### A crystal with the wanted minimum direct gap among crystals that contain selenium

Which of 8 crystals that contain selenium reaches a minimum direct gap of 1.86 eV, within 0.04 eV? We compute candidates one by one using G0W0@PBE in VASP. Before these calculations, another method, r2SCAN+D3(BJ), relaxes the crystal structures.

For guidance we list the known mean atomic mass of each candidate:

```
candidate  structure  mean atomic mass (u)
In2SeS         P-6m2                  85.2
MgTiSe3         P4mm                  61.8
InSbSe3          R3m                  94.7
Sn3Se4S2       P-3m1                  81.8
GeSn2Se6       P-31m                  87.1
SnSeS         P6_3mc                  76.6
MoTeSe        P6_3mc                 100.8
H2SeO3            P1                  21.5
```

Earlier results for crystals that contain selenium show that those with a higher mean atomic mass mostly have a smaller minimum direct gap. This guides the choice of candidates. Starting candidate H2SeO3. Result: 7.03 eV. Above target, so a higher mean atomic mass is next: In2SeS (85.2 u) gives 1.21 eV. Linear estimate: a mean atomic mass of about 78.1 u. Nearest remaining candidate: SnSeS (76.6 u). Result: 1.68 eV. Below target, so a lower mean atomic mass is next: MgTiSe3 (61.8 u) gives 2.11 eV. The search stops here after four runs. The results so far and the search rule put the wanted mean atomic mass between 61.8 u and 76.6 u, but none of the untried candidates falls in that range. The closest result is 1.68 eV for SnSeS.